This search looks for the biaxial strain in the (001) plane that brings the volume per atom of ScN (rock salt) to 10.72 Å³, to within 0.04 Å³, using AM05 in VASP 6.6.1. Runs are available at -3.6, -2.4, -1.2 and 0 % and at no other settings.

A first calculation at -2.4 % yields 10.79 Å³. It is known that stretching a crystal usually gives it more volume. Since the value found so far is too high, the search shifts accordingly to -3.6 %, where the result is 10.59 Å³. Settings -3.6 % and -2.4 % sit next to each other in the available range, and the target of 10.72 Å³ falls between their results. Neither is close enough to count, however. The best that can be offered is -2.4 %, which gives 10.79 Å³, together with a linear estimate of about -2.8 % for where the target would be reached.